### The mean nearest-neighbour distance of crystals that contain platinum and the search for a target value

This section asks which of 13 crystals that contain platinum reaches a mean nearest-neighbour distance of 2.5181 Å, to within 0.0200 Å. Candidates are calculated one by one with r2SCAN in VASP.

The candidates and their known mean atomic masses are listed below.

| candidate | structure | mean atomic mass (u) |
|---|---|---|
| CoNi2Pt12 | I4/m | 167.8 |
| NbTlPt | half-Heusler | 164.1 |
| PtMo3 | Cu3Au type | 120.7 |
| PtSO | P4/nmm | 81.0 |
| Cr3Pt | Pm-3n | 87.8 |
| TaPt2Mo | Pmm2 | 166.8 |
| Ni3Pt | Cu3Au type | 92.8 |
| Ta3AgPtW3 | Pmmm | 174.7 |
| Pt3IrSi4 | Cm | 111.2 |
| ZnPtSi | half-Heusler | 96.2 |
| Al3Pt | Cu3Au type | 69.0 |
| Al4Ni3Pt | P4/mmm | 59.9 |
| Hf4CdPt | C2/m | 170.2 |

The choice of candidates rests on earlier results for crystals that contain platinum. In these, the mean nearest-neighbour distance is mostly larger where the mean atomic mass is higher. The first calculation is for Cr3Pt. It yields a mean nearest-neighbour distance of 2.3834 Å. Being below the target, this calls for a candidate with a higher mean atomic mass. PtMo3, at 120.7 u, gives 2.7941 Å. Line through the last two results: mean atomic mass ≈ 98.6 u. Nearest candidate left is ZnPtSi at 96.2 u. It gives 2.5157 Å. The result meets the target of 2.5181 Å within the tolerance. This crystal is the one sought, and the search ends after three runs.